We require the strain along [11-20] under uniaxial stress that brings the minimum direct gap of W2TeSe3 (P3m1) to 1.076 eV (tolerance 0.008 eV). Runs were made with CP2K 2026.2 at the optB88-vdW level. Runs are limited to -3, -2, -1 and 0 %, and no intermediate settings are available.

At 0 % the result is 0.969 eV. Starting from an extreme setting produced a value that is too low, so every remaining candidate lies on the opposite side. Running -1 % next yields 1.020 eV. The last two runs, joined by a straight line, point to about -2.1 %. The run at -2 %, the nearest available, gives 1.075 eV. This is within tolerance of the target, so the search ends after three runs.